At which strain along [010] under uniaxial stress does the uniaxial stress of Ti2TaVSi4 (Pmmm) reach -2.3 GPa, within 0.2 GPa? This is answered by calculations with r2SCAN in VASP 6.6.1. The possible settings for a run are limited to -1.5, -0.75, +0.75 and +1.5 %, so the answer has to be found among these values.

We begin at +1.5 %, which yields 2.1 GPa. Because more stretching needs more tensile stress, a result that is too high tells us which side to search next. The protocol takes +0.75 % and obtains 1.0 GPa. The last two runs, joined by a straight line, point to roughly -1.50 %. The closest setting that can be used is -1.5 %, and it yields -2.2 GPa. With this the target of -2.3 GPa is met within the tolerance, and the search is complete.